**Screening of crystals of space group Pm that contain sulfur for a target density**

Among 15 crystals of space group Pm that contain sulfur, one with a density of 5.28 g/cm³, within 0.10 g/cm³, is sought. The density is calculated for one candidate at a time at the PBE level with VASP 6.6.1.

For every candidate, the mean atomic mass is already available and is listed below.

| candidate | mean atomic mass (u) |
|---|---|
| ZnCd3Se3S | 84 |
| ZnCd3TeSe2S | 90 |
| BaSrPb2S4O16 | 43 |
| Mg3Zn5S8 | 41 |
| GeSnSeS | 76 |
| TaNbS5 | 62 |
| Cd2SeSO8 | 39 |
| Mg4TeSeS2 | 46 |
| Ag5PS4ICl | 72 |
| SnPbTeS | 121 |
| Cd2Hg2TeSeS2 | 112 |
| Li2H2SO | 11 |
| Mg4Te2SeS | 58 |
| Cd8TeSe3S4 | 87 |
| Cd3HgS4 | 83 |

Earlier results for crystals of space group Pm that contain sulfur show that a higher mean atomic mass mostly goes with a higher density, and this trend is used to guide the choice of candidates.

A value of 5.05 g/cm³ is obtained for Cd8TeSe3S4, the first candidate. The value falls short of the target, so a candidate with a higher mean atomic mass is chosen. For ZnCd3TeSe2S (90 u), 5.23 g/cm³ is obtained. ZnCd3TeSe2S gives 5.23 g/cm³ and thus meets the target, so no further candidates are calculated after two runs.